# Search over biaxial strain in the (001) plane for a target density of Ti2Pb2P3F3 (Pmmm)

Target: density of Ti2Pb2P3F3 (Pmmm) equal to 6.32 g/cm³, within 0.02 g/cm³. The biaxial strain in the (001) plane needed is found from PBEsol calculations in VASP 6.6.1. Only the settings -4.5, -3, -1.5 and 0 % are available for calculation.

A first run at -1.5 % gives 6.45 g/cm³.

The value so far is too high. Since stretching a crystal usually lowers its density, the next setting was taken on the side this indicates: 0 %, which gave 6.32 g/cm³.

This meets the target of 6.32 g/cm³ within the tolerance. No further runs were made.